We want a crystal among 8 crystals of space group Cc whose volume per atom is 21.9 Å³ to within 0.4 Å³. Each candidate is calculated separately with r2SCAN+D3(BJ) in the unnamed plane-wave code.

The mean atomic mass of each candidate is known in advance and given below.

```json
[
  {"candidate": "GaCdCuS3", "mean atomic mass (u)": 56.98},
  {"candidate": "InCuSeS", "mean atomic mass (u)": 72.35},
  {"candidate": "ZnSnAsP", "mean atomic mass (u)": 72.50},
  {"candidate": "AgHgAsS3", "mean atomic mass (u)": 79.93},
  {"candidate": "AgHgAsTe3", "mean atomic mass (u)": 127.70},
  {"candidate": "AgHgAsO3", "mean atomic mass (u)": 71.90},
  {"candidate": "GaIn2AsP2", "mean atomic mass (u)": 72.71},
  {"candidate": "AlGaInN3", "mean atomic mass (u)": 42.26}
]
```

Earlier calculations on crystals of space group Cc show mean atomic masses and volumes per atom rising mostly together: a higher mean atomic mass tends to come with a larger volume per atom. The search relies on this.

AlGaInN3 is calculated first and gives 12.1 Å³.

This is too low, so the next candidate has a higher mean atomic mass: AgHgAsS3, at 79.93 u. It gives 21.9 Å³.

This is the crystal the search was looking for. It took two runs.